The share of Nb replaced by Bi giving NbN (WC type) a lattice parameter c of 2.9383 Å (within 0.0050 Å) is sought. Each run uses MACE-MPA-0 in MACE. Runs are available only at 0, 5.56, 12.5 and 25 %.

The first calculation, at 25 %, gives 2.9908 Å. Result of the first run is above the target. That run already sat at the limit of the range, so the search can only move one way. 12.5 % gives 2.9351 Å. 12.5 % gives 2.9351 Å, which meets the target of 2.9383 Å. Two runs in total. For reference: 2.9383 Å exactly at about 13.22 % (interpolated).